# Finding the biaxial strain in the (110) plane at which WO3 (ReO3 type) has a desired density

This study addressed the biaxial strain in the (110) plane required for a density of 6.814 g/cm³ in WO3 (ReO3 type), within 0.010 g/cm³. The density was calculated with WC using SIESTA. Only the settings -0.8, 0, +0.8 and +1.6 % were available for the calculations.

We started at 0 % and obtained 6.944 g/cm³. The next step followed from the fact that stretching a crystal usually lowers its density. Given that the value so far was too high, +0.8 % was evaluated and produced 6.876 g/cm³. A linear estimate based on the last two runs gave about +1.53 %, and the next calculation was made at the nearest setting, +1.6 %. It gave 6.810 g/cm³. With this value within the tolerance, the search ended.

For reference, the complete set of runs is tabulated below in the order of execution.

| strain (%) | density (g/cm³) |
|---|---|
| 0 | 6.944 |
| 0.8 | 6.876 |
| 1.6 | 6.810 |